Mean nearest-neighbour distance as a selection criterion for crystals that contain nickel

Among 13 crystals that contain nickel, one is sought whose mean nearest-neighbour distance lies within 0.02 Å of 2.69 Å. The mean nearest-neighbour distance is obtained candidate by candidate from PBE calculations in Quantum ESPRESSO 7.5. Each candidate's mean atomic mass, known beforehand, is given in the table below.

| candidate | mean atomic mass (u) |
|---|---|
| Ti2Ni3PtSi2 (Pm) | 65.38 |
| MnCoNi5Pt (Pmmm) | 75.30 |
| In3NiAg (P3m1) | 102.20 |
| NiPdSi (P3m1) | 64.40 |
| Al4CoNi2Pt (I4/mmm) | 59.92 |
| ZnNi3B (Pm-3m) | 50.45 |
| Ni2HgPb (P-6m2) | 131.29 |
| TiNi (WC type) | 53.28 |
| In2NiSn (P4/mmm) | 101.76 |
| NiPtRu2Ge4 (Pm) | 93.30 |
| K2NiF4 (I4/mmm) | 30.41 |
| Al2Ni (Cmcm) | 37.55 |
| CoNi3Si8 (C2/m) | 38.31 |

For crystals that contain nickel, earlier calculations indicate that the mean nearest-neighbour distance is mostly larger where the mean atomic mass is higher. The selection of candidates follows this trend.

ZnNi3B is taken first. Its mean nearest-neighbour distance is 2.06 Å.

With the result below the target, Ni2HgPb follows, having a mean atomic mass of 131.29 u, which is higher. Its result is 2.68 Å.

This crystal meets the target within the tolerance and is the one sought, found after two runs.